This search looks for the pressure that gives Rb2S (antifluorite) a minimum optical phonon frequency of 100.31 cm⁻¹, within 0.80 cm⁻¹. Each run is a calculation with PBE+D3(BJ) in Quantum ESPRESSO. Runs were possible at a fixed set of values, namely 0, 1, 2 and 3 GPa.

A first run at 0 GPa returns 84.33 cm⁻¹.
The first result, from an end of the range, was too low. All remaining settings lie on one side of it. The next choice is 1 GPa. That run returns 90.29 cm⁻¹.
By a linear estimate, the target lies near 2.7 GPa. The next run uses the closest setting, 3 GPa. It returns 100.15 cm⁻¹.
It lies within the tolerance of the target. No further run is needed.